### Screening films with (11-20) faces that contain tellurium by electron affinity

Among 13 films with (11-20) faces that contain tellurium, we look for a crystal whose electron affinity equals 4.21 eV within 0.03 eV. Each candidate is calculated in turn with PBEsol in VASP. Earlier calculations provide the band gap for every candidate, as the following table shows.

```
candidate,crystal structure,film,band gap (eV)
SnPbTeSe(11-20),R3m,8.8 Å,0.7
GeSn4Te4Se(11-20),R3m,4.3 Å,0.6
Zn2TeS(11-20),P3m1,6.1 Å,2.1
Cd5Te2SeS2(11-20),R3m,4.3 Å,2.0
MnCdTeSe(11-20),R3m,4.4 Å,0.6
NaSbTeSe(11-20),R3m,10.6 Å,0.8
Zn5Te4Se(11-20),R3m,8.5 Å,1.7
GeSn2Te2Se(11-20),P3m1,6.4 Å,0.3
Pb5TeSe2S2(11-20),R-3m,8.6 Å,1.1
Zn4CdTe2Se3(11-20),R3m,6.2 Å,1.8
AlCuTe2(11-20),P3m1,8.5 Å,1.0
GeTe(11-20),R3m,22.9 Å,0.4
HgZnTe2(11-20),P3m1,4.4 Å,2.1
```

For films with (11-20) faces that contain tellurium, earlier results link a larger band gap to a smaller electron affinity in most cases, which directs the search.

The first candidate, HgZnTe2(11-20), gives 3.37 eV. This is too low, so we turn to a crystal with a smaller band gap: GeSn2Te2Se(11-20), with 0.3 eV, gives 4.22 eV. This crystal is the one sought, and the search ends.